Candidates from a set of 10 crystals that contain tungsten are calculated in turn, with PBE+D3(BJ) in the unnamed plane-wave code, until one has a formation energy within 0.020 eV/atom of -0.962 eV/atom. The volume per atom of each candidate is known from earlier calculations and is listed below.

```
candidate   structure  volume per atom (Å³)
NbVW2Se4S4      P-6m2                 18.66
VW3Te4S4           Pm                 21.16
WMo3S8          P-6m2                 17.34
NbWMo2Te8          Pm                 24.46
WSeS            P-6m2                 18.59
NbW3S8           Cmcm                 17.63
Re2W3Se5S5         Cm                 18.77
NbWSeS3          P3m1                 18.61
W3MoS8          P-6m2                 17.40
TaW3Te2S6        P3m1                 19.05
```

Earlier results for crystals that contain tungsten show that those with a larger volume per atom mostly have a higher formation energy. This guides the choice.

Starting with TaW3Te2S6, the result is -0.734 eV/atom. The result exceeds the target. The next candidate should have a smaller volume per atom, and WMo3S8, at 17.34 Å³, is chosen. It yields -1.002 eV/atom. The last two results, taken on a straight line, point to a volume per atom near 17.60 Å³. The next candidate is therefore NbW3S8, at 17.63 Å³, which gives -1.014 eV/atom. The value for NbW3S8 went against the rule of thumb, away from the target. This shows that the volume per atom does not account for everything. The search carries on. A value below the target calls for a larger volume per atom. The choice is NbWSeS3, whose volume per atom is 18.61 Å³, and its result is -0.964 eV/atom. This crystal fulfils the condition. The search ends after four runs.